For CdAg2Sn (P3m1), the aim is a density of 8.48 g/cm³ within 0.01 g/cm³. The biaxial strain in the (10-10) plane is varied, and each setting is calculated with PBE in SIESTA 5.4.2. Only the settings -1.5, 0, +1.5 and +3 % were available for the runs.

The initial setting is 0 %, and it gives 8.62 g/cm³. With the value too high, the choice of the next setting follows from the fact that stretching a crystal usually lowers its density. Accordingly, +3 % is tried next, and it yields 8.49 g/cm³. Since this matches the target of 8.48 g/cm³ within the tolerance, no further runs are needed.